One at a time, candidates from 11 crystals of space group I4/mcm are calculated with MACE-MPA-0 in MACE until one shows a volume per atom of 14.1 Å³, within 0.7 Å³. The candidates and their known mean atomic masses are as follows.

\begin{tabular}{lr}
\hline
candidate & mean atomic mass (u) \\
\hline
FeSn2 & 97.8 \\
LaTiO3 & 47.0 \\
YScO3 & 36.4 \\
Zr2Cu & 82.0 \\
Ta2Be & 123.6 \\
Nb5Ge3 & 85.3 \\
Zr2Ir & 124.9 \\
La5Si3 & 97.4 \\
KBa4Sb3O & 107.7 \\
LuYO3 & 62.4 \\
TlSe & 141.7 \\
\hline
\end{tabular}

The choice of candidates rests on earlier results for crystals of space group I4/mcm: in these, a higher mean atomic mass usually comes with a larger volume per atom.

1. The search starts with LaTiO3, which gives 12.5 Å³.
2. The value falls short of the target, so the search moves to a higher mean atomic mass, taking LuYO3 (62.4 u). Its result is 13.9 Å³.

The result agrees with 14.1 Å³ within the tolerance, which identifies this crystal as the one sought.